Biaxial strain in the (0001) plane as a control parameter for the in-plane stress of SiC2 (P-3m1)

The in-plane stress of SiC2 (P-3m1) was calculated with VASP at the PBEsol level for several values of the biaxial strain in the (0001) plane, until a value of -5.88 GPa was reached within 0.60 GPa. The search is limited to the values -1, -0.5, +0.5 and +1 %, at which calculations can be performed.

A first run at -0.5 % gave -2.69 GPa. The value obtained so far was too high. Since more stretching needs more tensile stress, the search moved to -1 %, which gave -5.76 GPa. This is within the tolerance, and the search was therefore ended.